At which biaxial strain in the (100) plane does the effective hole mass of SbSBr (Pnma) reach 0.652 mₑ, within 0.009 mₑ? I answer this with PBE+D3(BJ) calculations in Quantum ESPRESSO. Runs are available at -1.2, 0, +1.2 and +2.4 % and at no other setting.

My first run, at 0 %, gives 0.685 mₑ. I am above the target and do not yet know in which direction to go. At +2.4 % I get 0.825 mₑ. The last step went the wrong way, so I try -1.2 %, on the other side. This gives 0.653 mₑ. This meets the target of 0.652 mₑ within the tolerance, and the search stops.